The aim was a mean nearest-neighbour distance of 2.268 Å for Al3Ga3As5N (Pm), within 0.001 Å, by adjusting the strain along [001] under uniaxial stress. All runs were PET-MAD-S 1.6 calculations in UPET. I should mention that I'm limited to -2.4, -1.2, 0, +1.2 and +2.4 %, and runs at any other setting aren't possible.

The first run, at 0 %, gave 2.273 Å.

Because stretching a crystal usually moves its atoms apart, a value that is too high tells you which side of the range to search. I therefore went to -2.4 % and got 2.263 Å.

A straight line through the last two runs reaches the target at about -1.2 %. The nearest available setting is -1.2 %, which gave 2.268 Å.

That falls within the tolerance, so no further runs were needed.

Below is a summary of each run mentioned above, kept in the order I ran them.

```
strain (%)	mean nearest-neighbour distance (Å)
0	2.273
-2.4	2.263
-1.2	2.268
```